# The minimum direct gap of AlGa2In3N6 (Cm) versus the pressure, and where it meets the target

To find the pressure at which the minimum direct gap of AlGa2In3N6 (Cm) comes to 1.59 eV (within 0.03 eV), I ran HSE06@PBE calculations in GPAW. Structures came from an earlier relaxation with PBE. As for the grid, it covers 0, 4, 8 and 12 GPa and nothing in between, since no other settings could be run.

Starting at 4 GPa, the result is 1.67 eV. Since the value is too high and a single point gives no direction, I tried 0 GPa next, which gives 1.54 eV. Since 0 GPa and 4 GPa are adjacent settings and their results straddle 1.59 eV without either landing within tolerance, there is nothing more to try. The nearest is 0 GPa, giving 1.54 eV. Drawing a straight line between the two gives about 1.5 GPa.